Goal: find the thickness of a film with (001) faces at which the band gap of LaBiO4 (C2/c) equals 0.850 eV to within 0.020 eV. Method: LDA calculations in FLEUR. All structures had first been relaxed with HSE06. The properties were then calculated with another method. Runs can be done at 4.1, 6.2, 8.3 and 10.3 Å, and at no other setting.

At 4.1 Å, the first run gives 1.256 eV. The result of the first run, made at the edge of the range of settings, was above the target. This leaves settings on one side only. Of these, 6.2 Å is run next, with the result 0.970 eV. That was a step in the right direction, though not far enough. At 10.3 Å, further on, the result is 0.863 eV. This lies within the tolerance around the target, and the search is complete after three runs.